Adjustment of the density of Ba2HfTiO6 (P4/mmm) by variation of the strain along [110] under uniaxial stress

For Ba2HfTiO6 (P4/mmm), the strain along [110] under uniaxial stress is to be found at which the density comes to 7.141 g/cm³, with a tolerance of 0.006 g/cm³. The runs are done with MACE-MPA-0 in MACE. The runs are restricted to -2.4, -1.6, -0.8 and 0 %.

The first run is made at 0 %, and 7.070 g/cm³ is obtained. Because stretching a crystal usually lowers its density, a value that is too low indicates on which side the next setting should lie. The setting -0.8 % was taken and yielded 7.099 g/cm³. From a straight line through the last two results, the target is expected near -1.96 %. The run is made at -1.6 % and gives 7.128 g/cm³. Since the last step was in the right direction but too small, -2.4 % is calculated next, yielding 7.156 g/cm³. The search ends without a setting inside the tolerance. Of the two neighbouring settings -2.4 % and -1.6 %, whose results enclose the target of 7.141 g/cm³, the closer one is -1.6 %, at 7.128 g/cm³. Linear interpolation between them places 7.141 g/cm³ at about -1.97 %.